Setting the biaxial strain in the (0001) plane so that BaSr2Cl6 (P-6) has the required band gap

Task: determine the biaxial strain in the (0001) plane for which the band gap of BaSr2Cl6 (P-6) equals 4.56 eV to within 0.02 eV, using PBEsol calculations in VASP. Restrict the search to -4.5, -3, -1.5 and 0 %, since these are the only settings at which runs can be carried out.

The first run, at 0 %, gives 4.43 eV.

Since the first run was already at an end of the range and came out too low, all remaining settings lie on one side. -3 % is next and gives 4.67 eV.

A linear estimate from the last two runs puts the target near -1.6 %. We take the closest setting, -1.5 %, and obtain 4.55 eV.

This is within the tolerance of the target, so the search ends here.